The aim is to find, among 10 crystals with the antifluorite structure, a crystal whose band gap is 2.85 eV to within 0.10 eV. Candidates are calculated one after another using WC in Elk. The structures used here are those obtained from an earlier relaxation with PBEsol. Known values of mean atomic mass for the candidates are listed in the following table.

```json
[
  {"candidate": "Fe2Ni", "mean atomic mass (u)": 56.8},
  {"candidate": "Al2Ni", "mean atomic mass (u)": 37.6},
  {"candidate": "Li2O", "mean atomic mass (u)": 10.0},
  {"candidate": "Ga2Pt", "mean atomic mass (u)": 111.5},
  {"candidate": "Na2Se", "mean atomic mass (u)": 41.7},
  {"candidate": "Li2S", "mean atomic mass (u)": 15.3},
  {"candidate": "Ca2Si", "mean atomic mass (u)": 36.1},
  {"candidate": "Ti2Pt", "mean atomic mass (u)": 96.9},
  {"candidate": "Li2Se", "mean atomic mass (u)": 31.0},
  {"candidate": "Sr2Si", "mean atomic mass (u)": 67.8}
]
```

Previous calculations on crystals with the antifluorite structure show that a smaller band gap is mostly found together with a higher mean atomic mass. The next candidate is chosen with this in mind.

1. The first candidate is Fe2Ni, with a band gap of 0.00 eV.
2. The value lies below the target. Moving to a lower mean atomic mass, the next choice is Li2O (mean atomic mass: 10.0 u), with the result 4.90 eV.
3. From the last two results, a straight line indicates a mean atomic mass of roughly 29.6 u. Li2Se, whose mean atomic mass of 31.0 u is nearest among those left, gives 2.82 eV.

This crystal therefore meets the requirement, and the search concludes after three runs.